**Finding a target band gap within crystals that contain yttrium**

Which of 12 crystals that contain yttrium has a band gap of 4.50 eV, within 0.10 eV? The band gap is calculated for one candidate at a time with r2SCAN in VASP. The crystal structures had been relaxed with PBEsol before these calculations.

For all candidates, the mean atomic mass is known in advance, as given in the following table.

| candidate | structure | mean atomic mass (u) |
|---|---|---|
| Y2TiSnO6 | R32 | 44.04 |
| YAlGaN3 | Imm2 | 37.94 |
| Y2ScAlGa4N8 | C2/m | 40.04 |
| LiYCu4 | F-43m | 58.34 |
| YSc2InN4 | I-4m2 | 43.71 |
| YSc2N3 | Immm | 36.81 |
| YAl4InN6 | Cm | 32.97 |
| YAl2InN4 | Pmmm | 39.21 |
| Y3GaN4 | Pm-3m | 49.06 |
| Y2TaNbO8 | P1 | 48.30 |
| YPt5 | P6/mmm | 177.38 |
| Li4YTaO6 | C2 | 32.80 |

Earlier results for crystals that contain yttrium show that those with a higher mean atomic mass mostly have a smaller band gap. This tendency guides the choice among the candidates.

We start with YSc2N3, which gives 0.37 eV. Because this is too low, the search moves to Li4YTaO6, a crystal with a lower mean atomic mass of 32.80 u. Its result is 4.55 eV. This crystal is therefore the one that was sought, and the search ends after two runs.